## Adjustment of the thickness of a film with (111) faces for a chosen density of states near the Fermi level of ZnPt3 (Cu3Au type)

Calculations with VASP 6.6.1 at the PBEsol level were used to find the thickness of a film with (111) faces for which the density of states near the Fermi level of ZnPt3 (Cu3Au type) lies within 0.01 states/eV per atom of 0.99 states/eV per atom. I could run the calculations only at the following settings: 4.5, 6.7, 8.9 and 11.2 Å.

The starting point was 11.2 Å, where the value came out as 0.88 states/eV per atom. At the extreme setting used first, the result came out too low. This left settings on one side only, and the following run, at 8.9 Å, gave 0.96 states/eV per atom. The direction was correct, the distance not. At 4.5 Å, further along, the result was 1.07 states/eV per atom. The results at 4.5 Å and 8.9 Å enclose the target. A run at 6.7 Å, between them, gave 0.99 states/eV per atom. With this value inside the tolerance, I ended the search, having made four runs.